# Biaxial strain in the (100) plane and the mean nearest-neighbour distance of Cd4Te3Se (Pmm2)

We seek the biaxial strain in the (100) plane at which Cd4Te3Se (Pmm2) has a mean nearest-neighbour distance of 2.7050 Å, within 0.0020 Å. The answer comes from PET-OMat-S+D3(BJ) calculations in UPET. We can compute results at -4.5, -3, -1.5 and 0 %, and at no other setting.

First, a run at -3 %. It gives 2.7145 Å. The value so far is too high. It is known that stretching a crystal usually moves its atoms apart. The next run therefore used -4.5 % and gave 2.7051 Å. This matches the target within the tolerance, so the search ends after two runs.